I wanted to find the biaxial strain in the (001) plane at which Si2N2O (Cmc2_1) had a volume per atom of 11.73 Å³, to within 0.03 Å³, and ran PBEsol calculations in VASP to find it. Runs were possible at -2.4, -1.6, -0.8 and 0 % and at no other settings.

I started at -0.8 %, which gave 11.83 Å³. The result so far was too high, and stretching a crystal usually gives it more volume. That pointed to -1.6 % as the next setting, which gave 11.66 Å³. In the end there was no suitable setting. The target of 11.73 Å³ fell between the results of -1.6 % and -0.8 %, adjacent settings whose values both lay outside the tolerance. The nearer one was -1.6 %, with 11.66 Å³, and a linear estimate placed the target near -1.27 %.